Target: a density of 5.51 g/cm³ ± 0.01 g/cm³ for FeNiSeS (Pmm2). Runs with rev-vdW-DF2 in VASP vary the biaxial strain in the (001) plane until the target is met. Runs are possible only at -2, -1, 0, +1 and +2 %.

The first run, at -1 %, gives 5.49 g/cm³.
With the value too low, the search turns to -2 %, because stretching a crystal usually lowers its density. The run gives 5.54 g/cm³.
The target, 5.51 g/cm³, falls between two neighbouring settings, -2 % and -1 %. Neither result lies within the tolerance, so no setting fits. -1 % comes nearest with 5.49 g/cm³. By linear interpolation, the target corresponds to about -1.4 %.